The question was which of 10 crystals that contain magnesium has a minimum direct gap of 4.4 eV, within 0.1 eV. The minimum direct gap was calculated with LDA in Quantum ESPRESSO 7.5, for one candidate at a time. The crystal structures had been relaxed with PBE before these calculations were made.

Below, each candidate is given with its mean atomic mass, which was known in advance.

```
candidate    structure  mean atomic mass (u)
MgGa2O4            R3m                 32.54
Mg2ZnCdO4         P4mm                 36.30
Mg5ZnO6           P2/m                 23.57
MgZnO2            P3m1                 30.42
MgZnCdS3          P3m1                 49.71
MgZn3O4           P3m1                 35.56
MgO          rock salt                 20.15
Mg2Cd2Te3Se        R3m                 91.90
Mg2TiSiO6           R3                 22.06
MgZnO2            R-3m                 30.42
```

The candidates were chosen with the help of earlier results for crystals that contain magnesium, in which a higher mean atomic mass mostly goes together with a smaller minimum direct gap.

First, Mg5ZnO6 was calculated, with a result of 3.5 eV. To bring the result up, MgO was taken next, as its mean atomic mass of 20.15 u is lower. It gave 4.4 eV. The tolerance is met, so this is the crystal that was being looked for.